### Screening crystals that contain cadmium for a chosen band gap

We have 12 crystals that contain cadmium, and we want the one whose band gap comes to 1.868 eV, give or take 0.200 eV. Each candidate gets its own TASK calculation in VASP. One thing to keep in mind is that the structures were relaxed with r2SCAN before these calculations were done.

Here is the mean atomic mass of each candidate, known before the search starts.

| candidate | mean atomic mass (u) |
|---|---|
| MgCd2Se2S (P3m1) | 73.2 |
| Zn3Cd3Se2S4 (P3m1) | 68.3 |
| ZnCdHgS3 (Imm2) | 79.1 |
| CaCd3F8 (Pm-3m) | 44.1 |
| ZnCdHgSe3 (Imm2) | 102.5 |
| MgCdPb2Sb4 (I-4) | 129.8 |
| ZnCdTeSe (Pmm2) | 96.1 |
| HgCdSe2 (Cm) | 117.7 |
| Ca3CdF8 (Pm-3m) | 32.1 |
| CdCu2SnSe4 (Ama2) | 84.3 |
| MgCd2Se3 (Cc) | 81.0 |
| CdGeN2 (R-3m) | 53.3 |

Among crystals that contain cadmium, earlier results show that a higher mean atomic mass mostly comes with a smaller band gap. This guides which candidate we try next.

We begin with MgCd2Se3. The calculation gives 2.825 eV.

Too high. ZnCdTeSe, whose mean atomic mass is 96.1 u, is higher in mean atomic mass and gives 1.844 eV.

This result is close enough to 1.868 eV, which makes it the crystal we were after.